The task is to pick, from 11 crystals that contain germanium, a crystal whose formation energy is -2.537 eV/atom, within 0.100 eV/atom. The formation energy is computed with MACE-MPA-0+D3(BJ) in MACE 0.3.16, one candidate after another.

The mean nearest-neighbour distance values below come from earlier calculations, one for each candidate.

```
candidate     structure  mean nearest-neighbour distance (Å)
HfGeO4             Ima2                               1.8147
LaTaSiGeO8        I-4m2                               1.7940
Mg3ZnGe2O8        P-3m1                               1.8625
GePbAsP             R3m                               2.4555
Si3GeO8            P321                               1.6308
Si3Ge6SnPb2        P31m                               2.4959
Hf3Ge3N8           Imm2                               1.9886
Si2GePb3Cl18        R32                               2.3478
GeN2               Pa-3                               1.7225
GeSb2O5          Cmc2_1                               1.8957
Zr2SiGeO8           I-4                               1.7979
```

Earlier results show that, for crystals that contain germanium, those with a larger mean nearest-neighbour distance mostly have a higher formation energy. The choice of candidates follows this. First up is Zr2SiGeO8, and its formation energy is -3.030 eV/atom. The value is below the target. A crystal with a larger mean nearest-neighbour distance is needed, so I took GeSb2O5 (mean nearest-neighbour distance of 1.8957 Å), and it gives -1.627 eV/atom. A straight line through the last two results puts the target at a mean nearest-neighbour distance of about 1.8323 Å. Of the remaining candidates, HfGeO4 is closest, at 1.8147 Å, and it gives -2.538 eV/atom. With this result the crystal counts as a match for -2.537 eV/atom, and no further candidates need to be checked.